Locating a target effective hole mass for Cs2CuBiCl6 (Fm-3m) by scanning the pressure

At which pressure does Cs2CuBiCl6 (Fm-3m) attain an effective hole mass of 0.46 mₑ, within 0.01 mₑ? GLLB-SC calculations in GPAW 26.7.0 address this. Geometry relaxation had been carried out with PBEsol before these calculations. We considered exclusively the values 0, 2, 4 and 8 GPa.

At 0 GPa, the initial calculation yields 0.50 mₑ. Here the first setting, taken from one end of the range, gave too high a result. Consequently, the search moves to 2 GPa, which gives 0.46 mₑ. This lies within the tolerance of the target, so the search ends after two runs.